# Formation energy across crystals that contain aluminium: a search for a target value

Which of 10 crystals that contain aluminium has a formation energy of -0.3651 eV/atom, within 0.0400 eV/atom? We calculate the formation energy candidate by candidate with PBEsol in VASP. Earlier calculations give the volume per atom for every candidate, as the following table shows.

```
candidate              volume per atom (Å³)
Al3Rh2Ru (P-3m1)                       13.1
Al5In2As7 (I-4m2)                      24.3
Al2In4Sb5As (P3m1)                     31.7
Al3In2As2P3 (R3m)                      23.3
Al3Ga3InP7 (Cm)                        20.9
NbAl2WN4 (P3m1)                        11.4
BaHfAl2O6 (P2_1/m)                     13.7
Al5In3Bi2Sb4P2 (Cm)                    29.2
La2Al3Ga3Pt4 (P6/mmm)                  18.2
Mn3Al (I4/mmm)                         11.9
```

Earlier results for crystals that contain aluminium show that those with a larger volume per atom mostly have a higher formation energy. This guides the choice of the next candidate.

1. Candidate one is NbAl2WN4, which yields -0.8518 eV/atom.
2. Too low. Next comes BaHfAl2O6, with a larger volume per atom of 13.7 Å³. We obtain -2.9510 eV/atom.
3. With BaHfAl2O6 we move away from the target despite its volume per atom. We keep searching. Since the result is too low, we go to a larger volume per atom: Al2In4Sb5As, at 31.7 Å³, gives -0.0743 eV/atom.
4. A straight line through the last two results puts the target at a volume per atom of about 29.9 Å³. Among the remaining candidates Al5In3Bi2Sb4P2 comes nearest (29.2 Å³), and it gives -0.0623 eV/atom.
5. The rule of thumb fails for Al5In3Bi2Sb4P2, so more than the volume per atom matters here. We go on with the search. Since the result is too high, we go to a smaller volume per atom: Al5In2As7, at 24.3 Å³, gives -0.3544 eV/atom.

This crystal matches the target of -0.3651 eV/atom, and the search stops after five runs.